At what number of layers does the minimum direct gap of Zr2HfSe6 (R-3) reach 1.01 eV, within 0.01 eV? This is determined by calculations with PBE+D3(BJ) in the unnamed code. Runs may be made at 1, 2, 3 and 4 layers. No other settings are possible.

The initial run at 2 layers gives a value of 1.13 eV. The value is too high, but a single run does not indicate the direction. A second run at 1 layer gives 1.19 eV. The change moved away from the target. A run on the other side, at 3 layers, gives 1.05 eV. The direction was correct but the distance insufficient, so 4 layers is tried next. It yields 1.01 eV. This value meets the tolerance, and no further runs are needed.